**Search over biaxial strain in the (001) plane for a chosen volume per atom of GaPt2Sb (Pmn2_1)**

The target was a volume per atom of 17.99 Å³ for GaPt2Sb (Pmn2_1), within 0.02 Å³, reached by varying the biaxial strain in the (001) plane. The calculations used WC in SIESTA. Runs were possible only at -1.2, 0, +1.2 and +2.4 %.

A first calculation at -1.2 % returned 17.86 Å³. It is known that stretching a crystal usually gives it more volume. Because the current value was too low, 0 % was chosen next. It gave 18.00 Å³.

As this lay within the tolerance, the search stopped here, having used two runs. Between the runs, 17.99 Å³ itself corresponded to about -0.09 %, by interpolation.